**Which of the point defects in crystals that contain silicon has the wanted substitution energy**

Which of 16 point defects in crystals that contain silicon has a substitution energy of 4.30 eV, within 0.07 eV? To find out, I calculated the substitution energy for one candidate at a time. I used PET-MAD-S 1.6 in UPET.

Earlier calculations give the change in volume per atom for every candidate. We collect them in the following table.

| candidate | crystal structure | defect | change in volume (%) |
|---|---|---|---|
| Si5Ge | Cm | As-doped, cell of 36 atoms | 0.2 |
| Pd2Si | I4/mmm | Pt-doped, +1.5% biaxial strain in the (001) plane, cell of 24 atoms | 0.0 |
| Si | diamond | As-doped, cell of 54 atoms | 0.1 |
| HfPtSi2 | Pmn2_1 | Ge-doped, cell of 32 atoms | 0.7 |
| TaSiC2 | P6_3mc | Bi-doped, cell of 32 atoms | 4.0 |
| SiGe3Sn2 | P3m1 | Al-doped, cell of 36 atoms | -1.5 |
| Nb2Si3C5 | P3m1 | B-doped, cell of 40 atoms | 0.5 |
| Y5Si3 | P6_3/mcm | Ge-doped, cell of 32 atoms | 0.2 |
| Si5Ge2Sn5 | Pmm2 | Ga-doped, cell of 24 atoms | 0.5 |
| Si4GeC3 | P-43m | Ga-doped, cell of 64 atoms | 0.5 |
| WSiC2 | P3m1 | P-doped, cell of 32 atoms | 3.4 |
| HfTiSi4 | F222 | Nb-doped, cell of 36 atoms | 0.1 |
| Zn2Si2As3P | C2 | S-doped, cell of 32 atoms | 0.3 |
| ZrTiSi2 | Pmn2_1 | Ga-doped, cell of 32 atoms | 0.6 |
| SiGe3 | R3m | Sb-doped, cell of 64 atoms | 0.9 |
| Li2Si | R-3m | Zn-doped, cell of 24 atoms | -2.2 |

Earlier results for point defects in crystals that contain silicon show a trend. Those with a larger change in volume per atom mostly have a higher substitution energy. We use this to guide the choice.

For the first run, I chose Ga-doped Si5Ge2Sn5. Its calculated substitution energy is -0.15 eV. Since the value is too low, the search moves to a larger change in volume per atom. The next candidate is Bi-doped TaSiC2, with 4.0 %. It gives 4.28 eV. The target of 4.30 eV is met within the tolerance. The search over crystals took two runs.